**Crystals of space group P3m1 with a given maximum zone-centre phonon frequency without LO shift**

Target: a maximum zone-centre phonon frequency without LO shift of 652.74 cm⁻¹ (within 20.00 cm⁻¹) among 10 crystals of space group P3m1. Candidates are calculated one at a time with PET-OMAD-S using UPET. The mean atomic mass is already known for each candidate:

```
candidate    mean atomic mass (u)
Ga3In2AuBi6                157.47
Zr2Si4Ge3C3                 45.73
WMoC                        97.27
RuMoN2                      56.26
YScInN3                     48.45
MgCd3TeSe3                  90.76
Y3Sc2InSb6                 100.17
BaAlGeH                     59.49
Al4Sb3As                    68.52
YAlGa2N4                    38.92
```

The candidates are crystals of space group P3m1. Earlier results for crystals of space group P3m1 indicate that a higher mean atomic mass mostly comes with a lower maximum zone-centre phonon frequency without LO shift, and this guides which candidate is tried.

Starting with BaAlGeH, the calculated maximum zone-centre phonon frequency without LO shift is 1229.03 cm⁻¹. The result exceeds the target. Next is WMoC, whose mean atomic mass is higher at 97.27 u, and it gives 638.82 cm⁻¹. The search stops here, since this crystal meets the target. Total: two runs.